Here the aim is to adjust the share of Zr replaced by Sn until the band gap of ZrO2 (P4_2/nmc) comes within 0.100 eV of 1.607 eV. Each run is a calculation with r2SCAN in VASP. The available settings are limited to 0, 25, 50, 75 and 100 %, and the answer must be sought among these.

At 75 %, the calculated value is 2.526 eV.

So far the result is too high. To find out which direction lowers it, we try 100 % and obtain 1.657 eV.

With this result the target is met within the tolerance. In total the search required two runs.